The search determines the share of In replaced by Ru at which the lattice parameter c of In3AsP2 (Cm) reaches 10.055 Å to within 0.010 Å, using r2SCAN calculations in the unnamed plane-wave code. The computed data cover only the settings 0, 5.56, 8.33 and 16.67 %.

Run one, at 16.67 %, gives 9.773 Å.

The next run uses 8.33 % and gives 9.928 Å. It lies on the only remaining side, because the first run, at an extreme setting, was too low.

A linear estimate places the target at about 1.5 %. The run at the nearest setting, 0 %, yields 10.061 Å.

The result matches the target of 10.055 Å within the tolerance, so the search ends after three runs.